Using GFN1-xTB in tblite 0.8.0, I searched for the biaxial strain in the (001) plane at which Al2AsP (Cm) has a mean nearest-neighbour distance of 2.375 Å, within 0.002 Å. Runs were only possible at -1.6, -0.8, 0, +0.8 and +1.6 %, so the answer is limited to those points.

Starting at -1.6 %, the result is 2.365 Å. So far the result is too low, and stretching a crystal usually moves its atoms apart. That points to 0 %, and running it gave 2.385 Å.

Linearly, the last two runs point to about -0.80 %. I used -0.8 %, the nearest setting, and got 2.375 Å. Close enough: the result is within tolerance, and three runs were needed in total.